# Which pressure gives AlRu (CsCl type) the wanted lattice parameter a?

The question here is at which pressure the lattice parameter a of AlRu (CsCl type) reaches 2.992 Å, within 0.003 Å. Calculations with PBE in SIESTA answer it. Keep in mind that we can only run the calculations at 0, 3, 6 and 12 GPa, so the answer has to be one of those settings.

The first run, at 0 GPa, gives 3.012 Å.

The current result is too high, and pressure usually shortens the lattice parameters. Putting those two together, the next setting to try was 3 GPa. It gave 2.997 Å.

Still not there, although the change went the right way. The next setting is 6 GPa, further on, and it gives 2.984 Å.

The search ends without a match. The target of 2.992 Å falls between the results for the neighbouring settings 3 GPa and 6 GPa, and both miss it by more than the tolerance. 3 GPa comes closest, with 2.997 Å. Interpolating linearly, the target would be reached at roughly 4.2 GPa.

So you can follow the steps, I have put all the runs in a table in the order they were made.

```
pressure (GPa),a (Å)
0,3.012
3,2.997
6,2.984
```